We ask at which biaxial strain in the (0001) plane the minimum direct gap of AlGa2N3 (P3m1) reaches 1.762 eV, within 0.020 eV, and answer this with calculations using PBE in VASP. Runs are available at 0, +1, +2 and +3 % and at no other settings.

At 0 %, the first calculation yields 2.153 eV. With the first run at the edge of the range and its value too high, every remaining candidate lies on one side. The search turns to +2 % and obtains 1.927 eV.

Drawing a straight line through the two latest results puts the target near +3.5 %. At +3 %, the closest setting on offer, the result is 1.751 eV. With this result inside the tolerance, the search concludes.